The task is to find the share of Li replaced by Na that brings the density of LiF (rock salt) to 2.710 g/cm³ within 0.006 g/cm³. To this end, calculations were performed with PBEsol in VASP 6.6.1. The runs are restricted to 0, 33.3, 66.7 and 100 %, and no other settings are available.

The initial run was made at 0 % and produced 2.687 g/cm³. The starting setting was the most extreme one available. Its value fell short of the target. Settings on the far side do not exist, so the search moved the other way. With 66.7 %, the value is 2.763 g/cm³. On a straight-line estimate through the last two results, the target lies at about 20 %. The next run was therefore made at 33.3 %, the nearest possible setting, and gave 2.707 g/cm³. This lies within the tolerance of the target, and the search is concluded after three runs.